# On the choice of biaxial strain in the (010) plane that gives TiTa2C3 (Immm) a desired mean nearest-neighbour distance

The question here is at which biaxial strain in the (010) plane the mean nearest-neighbour distance of TiTa2C3 (Immm) reaches 2.205 Å, within 0.002 Å, and calculations with PBE in VASP are used to answer it. It should be kept in mind that the available settings are restricted to -1.5, -1, -0.5 and 0 %, and no calculation can be performed between or beyond them.

The search opens with a run at -1 %, which gives 2.181 Å. It is known that stretching a crystal usually moves its atoms apart. With the current value too low, this fixes the side on which the search must continue, and the run with -0.5 % returned 2.193 Å.

On a linear estimate based on the last two runs the target lies at roughly 0.00 %. Of the settings available, 0 % comes closest, and there the result is 2.204 Å. This meets the target 2.205 Å within the tolerance, which concludes the search after three runs.